## Which of the crystals that contain oxygen reaches the wanted band gap

This workflow searches 10 crystals that contain oxygen for one whose band gap equals 0.97 eV to within 0.20 eV, calculating candidates one after another with PBE+D3(BJ) in CP2K. The table below gives the mean atomic mass of each candidate, which is available before the search begins.

| candidate | mean atomic mass (u) |
|---|---|
| AlHO2 (Pmmn) | 15.0 |
| H3OF (Pnma) | 7.6 |
| LiPH2O2 (C2/m) | 12.0 |
| InAuO2 (P4mm) | 85.9 |
| Mg2SO (P4/mmm) | 24.2 |
| SI2O6 (C2/c) | 42.4 |
| CdAu2GeO4 (P-3m1) | 80.4 |
| AlGaIn2O6 (Cm) | 42.2 |
| SnSiO4 (I4_1md) | 35.1 |
| Ca2SnPbO6 (C2/m) | 50.2 |

Since, among crystals that contain oxygen, the band gap has mostly been smaller where the mean atomic mass is higher, the workflow takes this into account when choosing the next candidate.

1. The first calculation, for InAuO2, yields 0.00 eV.
2. This is too low, so the next candidate should have a lower mean atomic mass. The choice is CdAu2GeO4, whose mean atomic mass is 80.4 u, and it gives 0.00 eV.
3. With the last result too low, SI2O6 is chosen next for its lower mean atomic mass of 42.4 u. Its calculation gives 1.80 eV.
4. Since the result lies above the target, a crystal with a higher mean atomic mass is taken next: Ca2SnPbO6, at 50.2 u, which gives 1.06 eV.

This crystal satisfies the target within the tolerance, which ends the search after four runs.